Target: an ionisation energy of 4.6 eV, within 0.1 eV. Candidates: 10 films that contain bismuth. Method: HSE06 in VASP, one candidate at a time. Structure relaxation was done with PBEsol prior to the calculations listed here.

Earlier calculations give the band gap of every candidate. The values are listed below.

| candidate | crystal structure | film | band gap (eV) |
|---|---|---|---|
| Mg5Si5Bi2As8(11-20) | – | 10 Å, Bi at the surface | 0.729 |
| AgBiO2(010) | C2/m | 5.3 Å | 2.180 |
| BaBiBrO2(100) | I4mm | 8.1 Å | 2.982 |
| Li3Bi(0001) | P6_3/mmc | 4.2 Å | 1.340 |
| BiSb(11-20) | R3m | 8.9 Å | 0.338 |
| Na3Bi(0001) | P6_3/mmc | 14.4 Å | 0.455 |
| Bi2Sb2Te3S3(010) | Cm | 4.1 Å | 2.137 |
| Ge2BiSbTe5(010) | Cm | 6.1 Å | 0.893 |
| TaBiTe4(100) | Pmn2_1 | 7.7 Å | 0.985 |
| BaLiBi(11-20) | P-6m2 | 12.1 Å | 0.445 |

Among films that contain bismuth, a larger band gap mostly goes with a higher ionisation energy. Earlier results show this, and the search uses it.

The search begins with TaBiTe4(100), which gives 5.2 eV.

The result is above the target. Next is Na3Bi(0001), whose band gap is smaller, at 0.455 eV. It gives 3.1 eV.

By a straight line through the last two points, the target lies at a band gap near 0.834 eV. We pick Ge2BiSbTe5(010), with 0.893 eV. It gives 4.6 eV.

The search is complete. This is the crystal it was looking for.